The task here is to find the biaxial strain in the (100) plane at which the volume per atom of Si5Ge3C4 (Pm) comes to 13.50 Å³, within 0.03 Å³. We answer it by calculation with r2SCAN in GPAW 26.7.0. We are restricted to the settings -1.6, -0.8, 0, +0.8 and +1.6 %, since these are the only ones for which calculations can be run.

The search starts at 0 %, where the calculation gives 13.63 Å³. It helps here to recall that stretching a crystal usually gives it more volume. The value obtained so far is too high, so the next run uses −0.8 %, on the side this indicates, and yields 13.50 Å³. With this result inside the tolerance, the search is complete. It took two runs.